The strain along [001] under uniaxial stress is varied until the volume per atom of PbS (rock salt) lies within 0.030 Å³ of 25.893 Å³. The volume per atom is obtained with PBEsol in ABINIT 10.8.3. Only the settings -1.5, -0.75, 0, +0.75 and +1.5 % are available for calculation.

The first run, at -1.5 %, gives 25.419 Å³. The search has so far given a value that is too low. We used the fact that stretching a crystal usually gives it more volume to choose the next setting. That setting is 0 %. The result is 25.731 Å³.

A linear estimate from the last two runs places the target near +0.78 %. The run at +0.75 %, the nearest available setting, gives 25.888 Å³. The deviation from 25.893 Å³ is within the tolerance. In total, the search took three runs.

Every run described above appears in the table below, listed in the order it was made.

| strain (%) | volume per atom (Å³) |
|---|---|
| -1.5 | 25.419 |
| 0 | 25.731 |
| 0.75 | 25.888 |